We look for the biaxial strain in the (0001) plane that gives KCaCO3F (P-6m2) a band gap of 8.648 eV, within 0.009 eV. Each run is a GLLB-SC calculation in GPAW. The atom positions and cell shapes come from an earlier relaxation with PBEsol. Runs were possible at a fixed set of settings only. These were -3.6, -2.4, -1.2 and 0 %.

We start at 0 %. The result is 8.693 eV.

A value that is too high at an end of the range leaves just one direction to go. So the search moves to -2.4 %. This run gives 8.583 eV.

A linear estimate puts the target at roughly -1.0 %. We try -1.2 %, the nearest setting, and get 8.642 eV.

The result at -1.2 %, 8.642 eV, is within range of 8.648 eV. So -1.2 % is the answer, after three runs.